This search looks for a crystal among 8 crystals of space group Cm whose effective electron mass comes to 0.17 mₑ, to within 0.04 mₑ. Each is calculated in turn with r2SCAN+rVV10 in VASP. Geometry came from a prior PBE relaxation.

Minimum direct gap of the candidates, from earlier calculations:

```
candidate  minimum direct gap (eV)
Al2GaInO6                     2.57
AlBN2                         3.28
AlGaInN3                      1.53
ScAlO3                        4.90
ScInSe3                       0.91
Cd2TeS                        0.81
MgZnO2                        2.18
CsLiH4SO5                     5.31
```

Earlier results for crystals of space group Cm show that a larger minimum direct gap mostly comes with a larger effective electron mass. This guides the choice of candidate.

Run 1, AlBN2: 0.76 mₑ. Result too high. Next candidate MgZnO2, minimum direct gap 2.18 eV, smaller than before. Result 0.29 mₑ. The last two points, joined by a straight line, reach the target at minimum direct gap ≈ 1.90 eV. Next AlGaInN3 (1.53 eV): 0.17 mₑ. Target met. This crystal ends the search after three runs.